# Finding the biaxial strain in the (0001) plane that gives In4Se3S (P3m1) a chosen effective hole mass

For In4Se3S (P3m1), the question is which biaxial strain in the (0001) plane brings the effective hole mass to 0.22 mₑ, within 0.01 mₑ. Runs with PBE+D3(BJ) in VASP 6.6.1 settle it. Calculations are available only at the following settings: -1.5, -0.75, 0 and +0.75 %.

At +0.75 %, the starting point, the result is 0.12 mₑ. The first run used a setting at one end of the available range, and its value came out too low. Only the settings on one side of it therefore remain, and the next is -0.75 %, which gives 0.19 mₑ. A linear estimate from the last two runs places the target near -1.39 %. We take the nearest available setting, -1.5 %, and obtain 0.22 mₑ. This lies within the tolerance of the target, so the search ends after three runs.